**Finding the share of La replaced by Y that gives LaIO (P4/nmm) a chosen density**

We want the share of La replaced by Y at which LaIO (P4/nmm) has a density of 5.57 g/cm³, give or take 0.04 g/cm³, and find it with MACE-MPA-0+D3(BJ) in MACE 0.3.16. Any answer must be taken from the settings that can actually be run, which are 0, 25, 50, 75 and 100 %.

The first run, at 0 %, gives 6.15 g/cm³. The first setting tried sits at the edge of the range, and the result was too high. Only settings on one side are left to try. 50 % comes next and yields 5.75 g/cm³. A linear estimate from the last two runs gives about 72 %. The nearest setting we can use is 75 %, and it yields 5.58 g/cm³. That is within the tolerance, and the search is complete.